# Exercise: finding a wanted density among crystals that contain oxygen

We are given 11 crystals that contain oxygen. We look for one whose density equals 8.114 g/cm³ to within 0.200 g/cm³. Each candidate is calculated separately with SevenNet-l3i5 in SevenNet 0.13.0.

The table below gives the known mean atomic mass of every candidate.

```
candidate     structure  mean atomic mass (u)
KNaHf4Bi2O12       Pmm2                    69
Sr2ZrTiO6          I4/m                    41
Ba2TaBiO6          I4/m                    76
BaSrTbTaO6        F-43m                    66
NaCuO2           Cmc2_1                    30
HfNbO4             R-3m                    56
ZrHfTi2O8          Pmm2                    41
KNaNb2O6            R3m                    34
TiBiO3             R-3c                    61
WSnO5              Amm2                    55
Ba2SO              Pnnm                    81
```

We can use a trend found in earlier results for crystals that contain oxygen. In these crystals, the density is mostly higher where the mean atomic mass is higher. That guides our choice.

First we take NaCuO2. Its density is 3.975 g/cm³. The result falls short of the target. The next candidate should have a higher mean atomic mass. We take KNaHf4Bi2O12, whose mean atomic mass is 69 u, and obtain 8.037 g/cm³. This is within the tolerance. So this crystal is the one we were looking for.